## Bi2Sb2Te3S3 (Cm): choosing the biaxial strain in the (010) plane to reach a given minimum direct gap

This section determines the biaxial strain in the (010) plane at which Bi2Sb2Te3S3 (Cm) has a minimum direct gap of 0.20 eV, to within 0.01 eV, using LDA calculations in CP2K. Before these calculations, I relaxed the crystal structures with PBE+D3(BJ). Only a fixed set of settings could be run, namely -2, -1, 0, +1 and +2 %.

I began at 0 %, which gave 0.37 eV. The value was too high. Since one run alone does not indicate the direction, a second run followed at -2 %, giving 0.20 eV. This is within the tolerance, so the search ended there after two runs.